This search looks for the strain along [010] under uniaxial stress at which the density of AlGaIn2Sb4 (Pmm2) equals 5.279 g/cm³, with a tolerance of 0.008 g/cm³. The calculations are done with r2SCAN in VASP. Only the settings -3, -1.5, 0, +1.5 and +3 % can be computed.

The search begins at 0 %, which gives 5.261 g/cm³. It is established that stretching a crystal usually lowers its density. With the value so far too low, the search continues at -1.5 %. The result is 5.301 g/cm³. The target of 5.279 g/cm³ falls between the results of the neighbouring settings -1.5 % and 0 %. Both results lie outside the tolerance, so no setting is found. Of the two, 0 % comes closest, with 5.261 g/cm³. Interpolating linearly gives about -0.7 %.